### Matching a desired ionisation energy across films that contain lithium

We seek, among 11 films that contain lithium, a crystal whose ionisation energy equals 5.24 eV to within 0.20 eV, calculating the ionisation energy of each candidate in turn with Quantum ESPRESSO 7.5 using PBE. As a starting point, the mean nearest-neighbour distance of every candidate is available from earlier calculations, and these values are given in the following table.

```
candidate         crystal structure    film  mean nearest-neighbour distance (Å)
Li2NbBiO6(11-20)                R-3  10.5 Å                               1.9568
Li4AgCl5(100)                I4/mmm   5.6 Å                               2.5317
Li6TeO6(10-11)                  R-3  15.0 Å                               1.9285
Li3Sb(0001)                P6_3/mmc  16.7 Å                               2.6807
Li2TaNbO6(11-20)                R-3   7.8 Å                               1.9042
LiI(110)                  rock salt   8.5 Å                               2.7526
LiAg3Cl4(100)                  C2/m  12.8 Å                               2.5338
Li3PSe2S2(110)                 Fmm2   8.7 Å                               2.2509
Li2WGeO6(11-20)                 R-3   7.6 Å                               1.8523
Na3Li3Sb2(11-20)               P3m1  10.1 Å                               2.8867
LiTaO3(11-20)                   R-3   5.3 Å                               1.9129
```

Since earlier results for films that contain lithium show that those with a larger mean nearest-neighbour distance mostly have a lower ionisation energy, the mean nearest-neighbour distance of each candidate offered a guide to where its ionisation energy would lie.

The first candidate is Li3Sb(0001), whose ionisation energy comes out as 3.11 eV. The value lies below the target, which points to a candidate whose mean nearest-neighbour distance is smaller. For Li2NbBiO6(11-20), with 1.9568 Å, the result is 7.13 eV. The linear estimate points to a mean nearest-neighbour distance of about 2.2971 Å, and among the crystals still available Li3PSe2S2(110), at 2.2509 Å, lies closest. It gives 5.91 eV. On a linear estimate from the two latest results, the target corresponds to a mean nearest-neighbour distance of roughly 2.4124 Å, so Li4AgCl5(100) (2.5317 Å), the closest of those left, is calculated next and yields 4.78 eV. Taken together, the results obtained so far and the rule that guided the search place the desired crystal at a mean nearest-neighbour distance between 2.2509 Å and 2.5317 Å, yet none of the untried candidates falls within that window. The closest value came from Li4AgCl5(100), at 4.78 eV.